Target: a band gap of 0.91 eV, within 0.02 eV, for GaInN2 (P3m1). Setting varied: biaxial strain in the (10-10) plane. Method: GLLB-SC in GPAW 26.7.0. All calculations use structures previously relaxed with PBEsol. Calculations are available only at -1, 0, +1 and +2 %.

The search starts at 0 %, which gives 1.06 eV. One run cannot show the direction for a value above the target. A run at +2 % is added and gives 0.75 eV. Drawing a straight line through the last two points puts the target near +1.0 %. At +1 %, the nearest available setting, the value is 0.90 eV. This is within the tolerance, so the search ends.